The density of states near the Fermi level of Al3Ni (R-3m) should come to 0.366 states/eV per atom (tolerance 0.004 states/eV per atom). The share of Al replaced by Cd is varied, and each setting is calculated with vdW-DF-cx in SIESTA. Relaxation of the structures was done separately, with PBE, before the runs listed here. Runs can be done only at 0, 3.7, 8.33 and 16.67 %.

First run at 0 %: 0.348 states/eV per atom.

Too low on the first run, which already used an extreme setting. The remaining choices all lie on one side. Trying 3.7 %: 0.354 states/eV per atom.

Drawing a straight line through the two latest results points to roughly 11.1 %. At 8.33 %, the nearest setting, the value is 0.368 states/eV per atom.

Target reached, and the search ends after three runs.